A crystal with the target minimum optical phonon frequency among crystals that contain arsenic

I looked for a crystal among 11 crystals that contain arsenic with a minimum optical phonon frequency of 155 cm⁻¹, within 5 cm⁻¹, calculating the minimum optical phonon frequency for one candidate at a time with r2SCAN in the unnamed code.

From earlier calculations, I have the following values of bulk modulus for the candidates.

| candidate | structure | bulk modulus (GPa) |
|---|---|---|
| Ca4BiAsO | I4mm | 51 |
| Mg2AsH | P4/mmm | 65 |
| Al4SbAsP2 | Cm | 75 |
| ScAsO4 | I-4 | 9 |
| Mo2SbAs | P-6m2 | 172 |
| Ta2AsP | P-6m2 | 197 |
| GaInAs2 | R3m | 63 |
| Mg3As2 | P-3m1 | 59 |
| Al5Sb4As | I-4 | 59 |
| CdPbAs2 | I-42d | 49 |
| Al3Ga3SbAs5 | P3m1 | 70 |

Among crystals that contain arsenic, a higher bulk modulus has mostly gone with a higher minimum optical phonon frequency in earlier results, and I chose candidates accordingly.

1. The first candidate is GaInAs2, whose minimum optical phonon frequency comes out as 52 cm⁻¹.
2. Since the result falls short of the target, the next candidate has a higher bulk modulus. I took Ta2AsP (197 GPa) and obtained 153 cm⁻¹.

With this result, the crystal meets the target value 155 cm⁻¹, and no further candidates were needed.